### A search among crystals of space group Cmmm for a given density

The study searches 15 crystals of space group Cmmm for one with a density of 7.19 g/cm³, within 0.30 g/cm³. We compute the density for one candidate after another, using SevenNet-l3i5 in SevenNet 0.13.0. The following table lists the mean atomic mass, known beforehand for every candidate.

<table>
<tr><th>candidate</th><th>mean atomic mass (u)</th></tr>
<tr><td>BaSr2Ru3O9</td><td>50.7</td></tr>
<tr><td>CrIrO4</td><td>51.4</td></tr>
<tr><td>AlNiCu2</td><td>53.2</td></tr>
<tr><td>Sn4TeSe3</td><td>104.9</td></tr>
<tr><td>ZrHf3S8</td><td>73.6</td></tr>
<tr><td>Ta3VC4</td><td>80.2</td></tr>
<tr><td>Zr2TiSiO8</td><td>32.2</td></tr>
<tr><td>Al2Co</td><td>37.6</td></tr>
<tr><td>IrRuO4</td><td>59.5</td></tr>
<tr><td>Si3GeO8</td><td>23.7</td></tr>
<tr><td>LaNi4Pt</td><td>94.8</td></tr>
<tr><td>BiSbO4</td><td>65.8</td></tr>
<tr><td>HfTi3S4O4</td><td>42.9</td></tr>
<tr><td>MgZnBr4</td><td>68.2</td></tr>
<tr><td>VW</td><td>117.4</td></tr>
</table>

The choice follows a trend in earlier results for crystals of space group Cmmm: a higher mean atomic mass usually comes with a higher density.

We begin with Si3GeO8, which gives 4.70 g/cm³. Since the value lies below the target, we choose a higher mean atomic mass and calculate BaSr2Ru3O9 (50.7 u), which gives 6.51 g/cm³. From a linear estimate, the target lies at a mean atomic mass of about 60.8 u. Among the candidates left, IrRuO4 is closest with 59.5 u, giving 9.03 g/cm³. A linear estimate from the last two results suggests a mean atomic mass of about 53.1 u. Among those left, AlNiCu2 is nearest, at 53.2 u. Its result is 7.22 g/cm³. It is the crystal the search is after, so no further candidate is checked.